## Finding the share of Th replaced by Hf that gives ThPd3 (P6_3/mmc) a wanted mean nearest-neighbour distance

We want to find the share of Th replaced by Hf at which ThPd3 (P6_3/mmc) attains a mean nearest-neighbour distance of 2.8593 Å, to within 0.0030 Å. This is done with a series of calculations using PBEsol in the unnamed code. The calculations, however, can only be carried out at 0, 25, 50, 75 and 100 %, and at no other settings.

The first run, at 100 %, gives 2.7766 Å. The first run already used a setting at one end of the available range, and its value came out too low. Only settings on one side of it are therefore left to try, so the search moves on to 75 %, which gives 2.7857 Å. That step was in the right direction but too small, and a run further along at 50 % yields 2.8057 Å.

The last step went the right way but not far enough, so the next run is at 25 %, further on. It gives 2.8493 Å. Moving further in the same direction, to 0 %, follows from the last step having come up short. The result there is 2.8649 Å. Although the target of 2.8593 Å lies between the results for 0 % and 25 %, which are neighbours among the available settings, neither result is within the tolerance, so no setting meets the requirement. The nearest is 0 %, giving 2.8649 Å. Interpolating linearly between the two suggests that the target would be reached at roughly 9 %.